Among 14 crystals that contain nitrogen, which one has a bulk modulus of 154.3 GPa, within 6.0 GPa? I find out with PET-MAD-S 1.6 calculations in UPET, one crystal at a time.

Here is the volume per atom of each candidate, as known from previous calculations.

```
candidate	structure	volume per atom (Å³)
AlGa5As3PN2	Pm	18.14
Sc4CN3	Pm-3m	11.58
TiAlN2	R3m	11.28
Sc6InN7	R-3m	11.43
HfN	rock salt	11.62
Sc2AlInN4	C2/m	10.87
AlIn2As2N	I-4m2	21.78
NbW3C2N2	Pmm2	10.53
Ca3BBr3N2	R32	24.87
Hf3Si3N8	R3	11.58
In2CN	P4/mmm	13.12
Zr3Hf3C5N	P31m	12.63
ZrHf5C5N	Cm	12.46
CdSnN2	R3m	15.77
```

To pick candidates, I rely on what earlier results show for crystals that contain nitrogen: those with a larger volume per atom mostly have a lower bulk modulus. I begin the search with Sc4CN3 and obtain 181.7 GPa. I need a lower value, so I go to a crystal with a larger volume per atom. For In2CN, with 13.12 Å³, I get 158.4 GPa. It matches the target of 154.3 GPa within the tolerance, so this is the crystal I was looking for.